Calculations with PET-OMAD-S in UPET determine at which strain along [001] under uniaxial stress the mean nearest-neighbour distance of BaSrHf2O6 (Pmm2) reaches 2.1979 Å, to within 0.0010 Å. The accessible settings are limited to 0, +1.2, +2.4 and +3.6 %.

The first run, at 0 %, gives 2.2185 Å. The opening run, at an extreme setting, gave too high a value. That leaves settings on a single side. Next is +2.4 %, with a result of 2.2036 Å. A straight line through the last two runs reaches the target at about +3.3 %. The nearest available setting, +3.6 %, gives 2.1982 Å. This meets the target: at +3.6 %, the value is 2.1982 Å, after three runs.